## Which of the crystals that contain silicon meets a target maximum zone-centre phonon frequency without LO shift

The aim is to find, among 9 crystals that contain silicon, one with a maximum zone-centre phonon frequency without LO shift of 363.04 cm⁻¹, within 20.00 cm⁻¹. Candidates are calculated one by one with RPBE in SIESTA 5.4.2.

The table lists the known mean atomic mass of each candidate.

```
candidate     structure  mean atomic mass (u)
ZrSiS            P4/nmm                    50
TaSiC2            P-4m2                    58
FeSi2            P4/mmm                    37
Si7Sn                R3                    39
RuSi          CsCl type                    65
HfNiSi     half-Heusler                    88
Ti2SiGe            C2/m                    49
WSi2             P4/mmm                    80
NbSiC2            P-4m2                    36
```

Among crystals that contain silicon, earlier results link a higher mean atomic mass to a lower maximum zone-centre phonon frequency without LO shift in most cases. The search uses this. First calculated is Si7Sn: 461.53 cm⁻¹. Too high, so the search moves to a higher mean atomic mass and takes ZrSiS (50 u), which yields 337.37 cm⁻¹. The last two results, joined by a straight line, place the target at a mean atomic mass of about 48 u. Ti2SiGe, at 49 u, is nearest and gives 360.23 cm⁻¹. This crystal fits the target, and no further candidates are needed.